Runs with PBEsol in the unnamed code are used to find the biaxial strain in the (110) plane that brings the band gap of GeSe2 (I-42d) to 1.28 eV, within 0.01 eV. The choice is limited to -3, -1.5, 0, +1.5 and +3 %, since runs are possible only there.

The first run, at 0 %, gives 1.34 eV.

A second run is needed to find the direction, as the value is too high. At −3 % it gives 1.29 eV.

That lies close enough to the target of 1.28 eV, and the search stops here.